Picking a crystal by its transverse speed of sound: a look at crystals of space group R3m

The search is for one of 9 crystals of space group R3m with a transverse speed of sound of 1.57 km/s, give or take 0.05 km/s. Each candidate is calculated in turn with PET-MAD-S 1.6 in UPET 0.3.1.

The table below gives the mean atomic mass, which is known for all candidates:

```
candidate,mean atomic mass (u)
Al5In2As5P2,57.22
Sc2CS,33.50
AlIn4P5,64.11
Al2Ga2Sb3As,79.20
ZrGe2N4,41.79
ZnCd4Te5,115.30
TiWPC,68.67
AlGa4As2P3,54.86
NbSi3C4,28.15
```

Past results for crystals of space group R3m point the way, since a higher mean atomic mass in these crystals has mostly come with a lower transverse speed of sound.

The first candidate is Al5In2As5P2, with a transverse speed of sound of 3.02 km/s. The value lies above the target. A crystal with a higher mean atomic mass should help, so Al2Ga2Sb3As (79.20 u) is next, giving 2.57 km/s. The result is above the target, so we turn to a crystal with a higher mean atomic mass, namely ZnCd4Te5 (115.30 u), which gives 1.54 km/s. With this result, the search is over: this is the crystal we wanted, found after three runs.